**Finding the biaxial strain in the (001) plane for a target volume per atom in SiGe3O8 (Cmmm)**

At which biaxial strain in the (001) plane does the volume per atom of SiGe3O8 (Cmmm) come to 9.541 Å³? The answer is found by calculations with PBE in GPAW. A deviation of up to 0.010 Å³ is accepted. Calculations are restricted to the settings 0, +0.5, +1 and +1.5 %.

The first run is at 0 %. It gives 9.340 Å³. The value so far is too low. Since stretching a crystal usually gives it more volume, the next setting is taken from the side this points to. That setting is +0.5 %. It gives 9.407 Å³. A straight line through the last two runs reaches the target at about +1.50 %. The nearest available setting is +1.5 %. The run at +1.5 % gives 9.543 Å³. The target of 9.541 Å³ is reached within the tolerance. The search stops after three runs.